Selection of films that contain molybdenum by density of states near the Fermi level

Among 14 films that contain molybdenum, one with a density of states near the Fermi level of 0.513 states/eV per atom, within 0.020 states/eV per atom, was sought. Candidates were calculated one after another with PBEsol, using the unnamed code. The mean nearest-neighbour distance of each candidate, known from earlier calculations, was as follows.

| candidate | crystal structure | film | mean nearest-neighbour distance (Å) |
|---|---|---|---|
| WMo8(100) | I4/mmm | 9.4 Å | 2.6251 |
| W2MoSi5Ge(010) | Cm | 6.8 Å | 2.5417 |
| HfTiMo2Si4(100) | C2/m | 6.3 Å | 2.4294 |
| VMoC(100) | I-4m2 | 6.2 Å | 2.0082 |
| FeMoSi2(100) | P2_1 | 9.3 Å | 2.3429 |
| TaMoCN(11-20) | P-6m2 | 10.8 Å | 2.0443 |
| Ru2Mo(110) | C2/m | 10.5 Å | 2.5425 |
| CoMo(101) | P4/mmm | 12.8 Å | 2.5270 |
| CoIrMo2(101) | – | 8 Å, Ir at the surface | 2.5681 |
| TiNi4Mo(110) | C2/m | 7.5 Å | 2.4373 |
| Ni4Mo(100) | I4/m | 8.5 Å | 2.4258 |
| VFeMoB4(001) | – | 12 Å, V at the surface | 1.9414 |
| TaMo2(100) | Fmmm | 4.8 Å | 2.5153 |
| Fe2MoB4(001) | Immm | 12.5 Å | 1.9334 |

Earlier results for films that contain molybdenum showed that those with a larger mean nearest-neighbour distance mostly had a higher density of states near the Fermi level, and this guided the choice of candidates.

The first candidate was FeMoSi2(100), whose density of states near the Fermi level came out as 0.842 states/eV per atom. To bring the value down, VMoC(100) was calculated next, its mean nearest-neighbour distance being 2.0082 Å and thus smaller. The result was 0.902 states/eV per atom. The value for VMoC(100) ran against the rule of thumb. The mean nearest-neighbour distance was therefore not the only factor. Since the value exceeded the target, the next candidate was Fe2MoB4(001), with a smaller mean nearest-neighbour distance of 1.9334 Å. Its result was 0.507 states/eV per atom. This crystal matched the target of 0.513 states/eV per atom, and the search was ended after three runs.